At which biaxial strain in the (111) plane does the density of SrO (rock salt) reach 5.33 g/cm³, within 0.01 g/cm³? Calculations with PBEsol+D3(BJ) in Quantum ESPRESSO are used to find out. Only the settings -1, -0.5, 0, +0.5 and +1 % can be computed.

At 0 %, the starting point, the result is 5.26 g/cm³. So far the result is too low. It is known that stretching a crystal usually lowers its density. The search therefore moves to -1 %, which gives 5.33 g/cm³. The search ends here, after two runs. The result is within the tolerance.